The aim is to find, among 10 crystals that contain lead, a crystal whose volume per atom equals 15.41 Å³ to within 0.80 Å³. Candidates are evaluated successively by PBE calculations with the unnamed plane-wave code.

The following table gives the known mean atomic mass for all candidates.

```
candidate  structure  mean atomic mass (u)
PbF2            Imm2                    82
BaPtPbSe3      P-6m2                   129
Pd3PbC         Pm-3m                   108
PbO2            Cmce                    80
PbAs3         I4/mmm                   108
YPbF3       P6_3/mmc                    71
SnPb3S4          R3m                   109
PbS        rock salt                   120
PbB2          P4/nmm                    76
Pb2Se         rutile                   164
```

Within crystals that contain lead, a higher mean atomic mass has mostly been found together with a larger volume per atom in previous results, and this observation informs which candidate is examined next.

1. The search starts with PbF2, which gives 18.01 Å³.
2. The result being too high, the search proceeds to PbB2, whose mean atomic mass of 76 u is lower. It returns 14.66 Å³.

This crystal is therefore the one sought, and the search ends after two runs.